This search goes through 14 crystals that contain zirconium to find one whose effective electron mass is 2.066 mₑ, within 0.030 mₑ. Candidates are run one at a time with PBE in Quantum ESPRESSO 7.5. We start from the band gap of the candidates, taken from earlier calculations and collected in the table below.

| candidate | band gap (eV) |
|---|---|
| BaSrZrSnO6 (Pmm2) | 3.147 |
| ZrHfSn2O8 (P222) | 2.819 |
| BaZrAl2O6 (P4/mmm) | 1.713 |
| ZrHf2SiO8 (P-4m2) | 1.762 |
| K2ZrB2O6 (R-3m) | 3.546 |
| BaSr2Zr3O9 (P-3m1) | 3.254 |
| Mg2ZrSnO6 (P4/mmm) | 0.628 |
| Ba2CaZrHf2O9 (Amm2) | 3.537 |
| ZrHfSi2O8 (I-4m2) | 4.680 |
| Sr2ZrPbO6 (P4/mmm) | 1.571 |
| Ca3Zr2O7 (I4/mmm) | 3.097 |
| ZrSnSe2S2 (C2) | 1.018 |
| Zr2HfTiO8 (C222) | 3.019 |
| ZrHfO4 (P2_1/m) | 4.282 |

Among crystals that contain zirconium, a larger band gap has mostly gone with a larger effective electron mass in earlier results, and the search uses this to choose the next candidate.

We start with ZrHfSn2O8, which gives 0.444 mₑ. That is too low, so the next candidate has a larger band gap: ZrHfSi2O8, with 4.680 eV. It gives 2.082 mₑ. Since this matches 2.066 mₑ within the tolerance, the search ends with this crystal.